Step by step: matching a target Debye temperature among crystals of space group C222

We have 11 crystals of space group C222, and we want to find one with a Debye temperature of 137 K, within 10 K. The Debye temperature is calculated with SevenNet-l3i5 in SevenNet, one candidate at a time. To guide the search, we can use the mean atomic mass, which is known for all candidates. Here it is:

```
candidate     mean atomic mass (u)
NiPdSn8                     111.48
Zr3HfO8                      48.35
CoCuSn8                     107.22
Hf2TiO6                      55.65
AlGaIn4Bi4P2                121.15
Ti2NbVGe8                    68.39
YCoNi3B                      55.79
TiCr2Ge6                     65.29
Hf3NbO8                      63.03
Hf2CoNi3Si4                  70.43
Ta3Si2Ge4                    98.84
```

Let us use what is already known about crystals of space group C222. For these crystals, earlier results show that a higher mean atomic mass mostly comes with a lower Debye temperature, and this helps us decide which candidate to try. Our first choice is YCoNi3B, and the calculation gives 412 K. Since the value exceeds the target, the next candidate should have a higher mean atomic mass. The calculation for NiPdSn8, whose mean atomic mass is 111.48 u, gives 129 K. Because this result is within the tolerance, this crystal is the one we were looking for.